Candidate search for a given substitution energy among point defects in crystals that contain scandium

11 point defects in crystals that contain scandium are candidates. Goal: substitution energy 4.4 eV within 0.3 eV. The substitution energy of each is computed in turn with PBEsol in VASP.

Previously calculated changes in volume per atom of the candidates are as follows.

```
candidate  crystal structure                      defect  change in volume (%)
ScGa2InO6                 R3  Zn-doped, cell of 40 atoms                −0.952
Sc5Pb3              P6_3/mcm  Bi-doped, cell of 32 atoms                −0.010
ScCo3B2               P6/mmm  Ta-doped, cell of 36 atoms                −0.617
ScInO3                   R3c  Ti-doped, cell of 40 atoms                −0.841
ScMnO3                P6_3cm   Y-doped, cell of 30 atoms                 2.081
ScAlIn2O6              P-6m2  Cl-doped, cell of 30 atoms                 4.941
ScInCu2              Heusler  Pt-doped, cell of 32 atoms                 0.807
ScAl5N6                 C2/m   P-doped, cell of 36 atoms                 5.149
YScGaN3                 P3m1  Zn-doped, cell of 24 atoms                 0.470
ScTe               NiAs type  Bi-doped, cell of 36 atoms                 1.697
Sc3In2N5                C2/m  Zr-doped, cell of 30 atoms                −0.396
```

Earlier results for point defects in crystals that contain scandium show that those with a larger change in volume per atom mostly have a higher substitution energy. This guides the choice of candidates. The first candidate is P-doped ScAl5N6, with a substitution energy of 5.4 eV. A candidate with a smaller change in volume per atom should bring the value down. The next one is Cl-doped ScAlIn2O6, whose change in volume per atom is 4.941 %, and it gives 4.4 eV. This is the crystal that was sought. The search ends.